# Screening of crystals that contain niobium for a set elastic constant C11

Among 9 crystals that contain niobium, a crystal with an elastic constant C11 of 380.3 GPa, within 9.0 GPa, is sought. Each elastic constant C11 comes from a PET-OMat-S calculation in UPET, done one candidate after another.

Earlier calculations give the volume per atom for each candidate, as listed below.

\begin{tabular}{lrr}
\hline
candidate & structure & volume per atom (Å³) \\
\hline
NbCrAlC & P-6m2 & 13.1 \\
ZrTa2Nb2WN6 & P-6 & 11.8 \\
ZrNb2 & cubic Laves & 20.4 \\
NbW3CN3 & P3m1 & 10.6 \\
NbV4MoC6 & P-6m2 & 9.8 \\
Zr2HfNbO8 & I-42m & 11.3 \\
Ta2Nb3CN4 & I4/mmm & 11.1 \\
TiTa2Nb2N5 & R3m & 10.7 \\
Ti6NbCrC4 & P-6m2 & 12.6 \\
\hline
\end{tabular}

The choice is guided by earlier results for crystals that contain niobium: those with a larger volume per atom mostly have a lower elastic constant C11.

1. Ti6NbCrC4 is the first candidate. Its elastic constant C11 is 310.4 GPa.
2. Since the result is too low, TiTa2Nb2N5 is chosen for its smaller volume per atom (10.7 Å³). It gives 382.3 GPa.

The search is complete, since this crystal's result is within the tolerance.